**Search among crystals that contain oxygen for a target band gap**

Among 14 crystals that contain oxygen, one with a band gap of 3.356 eV, within 0.200 eV, was sought. Each candidate was calculated in turn with PBEsol+D3 in SIESTA 5.4.2. All crystal structures came from an earlier relaxation with PBE. The following table lists the mean atomic mass of each candidate, which was known before any calculation.

\begin{tabular}{lr}
\hline
candidate & mean atomic mass (u) \\
\hline
MgZnO2 (R3m) & 30.42 \\
MgSiO3 (R32) & 20.08 \\
LaInO3 (Pnma) & 60.35 \\
LaAlO3 (R-3c) & 42.78 \\
Si3Ge2O10 (C2) & 25.97 \\
Mg2SnO4 (Pbam) & 33.05 \\
InCuO2 (P6\_3/mmc) & 52.59 \\
LaAlO3 (cubic perovskite) & 42.78 \\
SnO2 (Pa-3) & 50.24 \\
MgAl4CdO8 (F-43m) & 26.62 \\
BaSrIn2O5 (Cc) & 59.40 \\
SrCO3 (Pnma) & 29.53 \\
La2AlTlO6 (P4/mmm) & 60.52 \\
MgZn3Cd2O6 (C222) & 45.10 \\
\hline
\end{tabular}

For crystals that contain oxygen, earlier results indicated that the band gap is mostly smaller where the mean atomic mass is higher. This was used to pick candidates.

Si3Ge2O10 was taken as the first candidate. Its band gap was 4.567 eV.

The value exceeded the target, so the search moved to a higher mean atomic mass, taking Mg2SnO4 (33.05 u). It gave 2.542 eV.

A straight line through the last two results put the target at a mean atomic mass of about 30.20 u. Of the crystals left, MgZnO2 came nearest (30.42 u), and it gave 1.508 eV.

Against expectation from the mean atomic mass, the result for MgZnO2 moved away from the target. The search continued with other candidates. Since the value was too low, MgAl4CdO8 was calculated next, as its mean atomic mass of 26.62 u was lower. The result was 3.427 eV.

This crystal met the target of 3.356 eV and was therefore the one sought.